### Biaxial strain in the (0001) plane needed to reach a target density in Ba2H3NO6 (P-62m)

We look for the biaxial strain in the (0001) plane at which the density of Ba2H3NO6 (P-62m) equals 4.072 g/cm³, allowing a tolerance of 0.010 g/cm³. The answer comes from calculations with WC in SIESTA. The data set covers the settings 0, +1.2, +2.4 and +3.6 % and no others.

A first calculation at 0 % yields 4.208 g/cm³. The value so far is too high. Since stretching a crystal usually lowers its density, the next setting to try is +1.2 %, which gives 4.141 g/cm³.

The last two results, joined by a straight line, reach the target at about +2.4 %. Taking the nearest available setting, +2.4 %, gives 4.074 g/cm³. The value is within the tolerance, which completes the search after three runs.